Matching a specified bulk modulus among crystals of space group P4/mmm that contain carbon

This search determines which of 12 crystals of space group P4/mmm that contain carbon reaches a bulk modulus of 326 GPa within 3 GPa. The bulk modulus is obtained with r2SCAN in VASP, for one candidate per run. The formation energy of each candidate, known from earlier calculations, is listed below.

| candidate | formation energy (eV/atom) |
|---|---|
| TiTaC2 | -0.95 |
| ZrHfC2 | -1.12 |
| ZrMoC2 | -0.45 |
| HfTiC2 | -1.04 |
| TaVC2 | -0.61 |
| NbMoC2 | -0.30 |
| ZrTiC2 | -0.95 |
| HfTaC2 | -0.97 |
| TiNbC2 | -0.90 |
| ZrHfCN | -1.63 |
| ZrTaC2 | -0.90 |
| TaMoC2 | -0.31 |

Earlier results for crystals of space group P4/mmm that contain carbon show that those with a higher formation energy mostly have a higher bulk modulus. This guides the choice of candidates.

Candidate 1: TiNbC2. Calculated bulk modulus: 290 GPa. The value is too low. ZrMoC2, with its higher formation energy of -0.45 eV/atom, is calculated next and yields 279 GPa. ZrMoC2 moves the result in the wrong direction. The rule based on formation energy does not hold in this case, and the search is continued. To raise the result, NbMoC2 is chosen, whose formation energy is higher (-0.30 eV/atom). Its value is 327 GPa. The search is complete: the crystal sought has been identified after three runs.